Goal: a shear modulus of 8 GPa ± 2 GPa among 14 crystals of space group P1. Candidates are calculated one by one (SevenNet-0+D3(BJ), SevenNet). Earlier calculations give the mean nearest-neighbour distance of each candidate:

```
candidate     mean nearest-neighbour distance (Å)
ZnBe2Cd3S6                                  2.230
Bi3As5O12                                   1.853
ZnBe2Cd3O6                                  1.825
TaNb5O15                                    1.930
YScSiGeO7                                   1.774
Mg4Si3GeN8                                  1.833
In4Te3S3                                    2.551
ZnBe2Cd3Se6                                 2.358
Ta5NbO15                                    1.940
Mg4Hf2SiSnN8                                1.964
SiGe3N4O2                                   1.739
Hf3TiSe8                                    2.619
SbI3Cl7F                                    2.361
SbI3Cl3F5                                   2.132
```

The choice is guided by earlier results for crystals of space group P1: a larger mean nearest-neighbour distance mostly means a lower shear modulus.

ZnBe2Cd3Se6 comes first and yields 20 GPa. Too high, hence In4Te3S3, with mean nearest-neighbour distance 2.551 Å, which is larger. It gives 7 GPa. The result meets 8 GPa within the tolerance, and this crystal is the one looked for.